## How the mean nearest-neighbour distance of AlN (wurtzite) responds to share of Al replaced by Ga

This search looks for the share of Al replaced by Ga that brings the mean nearest-neighbour distance of AlN (wurtzite) to 1.8857 Å. A deviation of up to 0.0030 Å is accepted. All runs use r2SCAN in VASP. Calculations could be carried out at 0, 25, 50, 75 and 100 % and at no other settings.

At 25 %, the calculation yields 1.8939 Å.

The value exceeds the target. A second run at 0 % is needed to find the direction. It yields 1.8869 Å.

This is close enough to the target value of 1.8857 Å. The search therefore ends.